Let us ask at what share of Ba replaced by Sr the maximum zone-centre vibration frequency of BaO (rock salt) equals 274.49 cm⁻¹, allowing a tolerance of 6.00 cm⁻¹. The answer comes from calculations with PBE, made in Quantum ESPRESSO 7.5. Only a discrete set of settings can be examined here, namely 0, 25, 50, 75 and 100 %.

A first calculation at 75 % yields 296.11 cm⁻¹. This is too high, and a single run does not tell us in which direction to move, so a second run is made at 25 %. It gives 230.62 cm⁻¹. A straight line through the last two runs reaches the target at about 58 %. The nearest setting available is 50 %, which gives 277.94 cm⁻¹. This lies within the tolerance of the target, so the search ends after three runs.